For Nb3Si (Pm-3n), the strain along [001] under uniaxial stress is to be found at which the density of states near the Fermi level equals 1.20 states/eV per atom within 0.01 states/eV per atom. Runs are made with MN15-L in VASP. Prior to these calculations, all structures were relaxed using r2SCAN. The available settings are restricted to 0, +0.8, +1.6 and +2.4 %.

Starting at 0 %, the calculation yields 1.27 states/eV per atom. At the outermost setting used in the first run, the value came out too high, which leaves only the settings on one side. Of these, +1.6 % is taken next and gives 1.20 states/eV per atom. The result agrees with the target, 1.20 states/eV per atom, to within the tolerance. The search is therefore stopped.